At which biaxial strain in the (100) plane does the in-plane stress of BaSr2Ru3O9 (P4/mmm) reach -2.1 GPa, within 0.2 GPa? Calculations with MACE-MPA-0 in MACE 0.3.16 answer this. The available runs use -1, -0.5, +0.5 and +1 %, and nothing lies in between.

The first run, at +0.5 %, gives 1.0 GPa.

The current result is too high. Since more stretching needs more tensile stress, the next run moves to -0.5 %, which gives -1.1 GPa.

A linear estimate gives about -0.98 %. Since -1 % is the nearest available setting, we run it and get -2.2 GPa.

The search ends here, since the result matches -2.1 GPa within the tolerance.